Searching crystals of four elements for a target mean nearest-neighbour distance

We have 13 crystals of four elements and want one whose mean nearest-neighbour distance is 2.013 Å, give or take 0.030 Å. The mean nearest-neighbour distance is calculated with MACE-MPA-0 in MACE 0.3.16, one candidate at a time.

Each candidate's mean atomic mass is known in advance, and the list is below.

```
candidate,structure,mean atomic mass (u)
La2YScO6,Amm2,51
Nb4Mo2C3N3,P3m1,53
MgSnPbSe3,P3m1,98
La2LuYO6,P3m1,64
K4NbSbO6,P3,39
Mg3FeSi2O8,Pmc2_1,22
ZrHfSn2O6,Pmm2,60
BaNi2BiAs,I4mm,108
AlGaIn2Sb4,Cm,102
Mg3Zn2CdO6,Pm,34
CdSiSbN,P3m1,69
HfRu2Pb3O9,Cmmm,76
BaSrGe2S6,P-6m2,56
```

Previous calculations on crystals of four elements show a pattern: where the mean atomic mass is higher, the mean nearest-neighbour distance is mostly larger as well. This steers our choice.

1. The search opens with AlGaIn2Sb4. Its mean nearest-neighbour distance is 2.726 Å.
2. That is too high, so we moved to a crystal with a lower mean atomic mass: La2YScO6, at 51 u. It gives 2.219 Å.
3. Going by a linear estimate from the last two results, the target lies at a mean atomic mass of about 30 u. The best match left is Mg3Zn2CdO6 at 34 u, giving 2.009 Å.

This is the one we were looking for, found after three runs.